Setting the in-plane stress of NaNbO3 (R-3) through the biaxial strain in the (0001) plane

This workflow searches for the biaxial strain in the (0001) plane that brings the in-plane stress of NaNbO3 (R-3) to -5.4 GPa (tolerance 0.5 GPa). Each run is a vdW-DF2 calculation in VASP. The workflow supports runs at the following settings only: -2, -1, +1 and +2 %.

Starting at +2 % gives a value of 4.8 GPa. Because more stretching needs more tensile stress and the current value is too high, the workflow selects -1 % as the next setting. It returns -2.7 GPa. A straight line through the last two runs reaches the target at about -2.1 %. The nearest available setting is -2 %, which gives -5.4 GPa. With this value inside the tolerance, the workflow finishes.